Crystals that contain selenium screened by mean nearest-neighbour distance

Target: a mean nearest-neighbour distance of 2.567 Å ± 0.020 Å. Candidates: 11 crystals that contain selenium. Method: PBEsol, CP2K 2026.2, one candidate per run.

For each candidate the mean atomic mass is known in advance. The table gives these values.

```
candidate	structure	mean atomic mass (u)
LiBiSe3	R-3c	90.6
Ga2SeS	Pmn2_1	62.6
Cd3SeO2	P-3m1	74.7
CdPb3Se4	Pm-3m	131.2
La2SeO2	P-3m1	77.8
AlAgSe2	P3m1	73.2
ZnCd3TeSe2S	Cm	90.0
CuGeTeSe	P4/mmm	85.7
SnPbSeS	R3m	109.2
Cd4TeSeS2	P3m1	90.0
LaCuSe2	R-3m	90.1
```

Among crystals that contain selenium, earlier calculations indicate that a higher mean atomic mass usually goes with a larger mean nearest-neighbour distance, and the search is guided accordingly.

Candidate 1: Cd4TeSeS2. Result: 2.607 Å. Too high. Moving to a lower mean atomic mass, the search takes CuGeTeSe, whose mean atomic mass is 85.7 u, and obtains 2.730 Å. CuGeTeSe does not follow the working rule: its result lies further from the target. The mean atomic mass cannot be the whole story, so the search proceeds. Since the value lies above the target, AlAgSe2 is chosen for its lower mean atomic mass of 73.2 u. Its result is 2.553 Å. This is the crystal that was sought, and the search ends.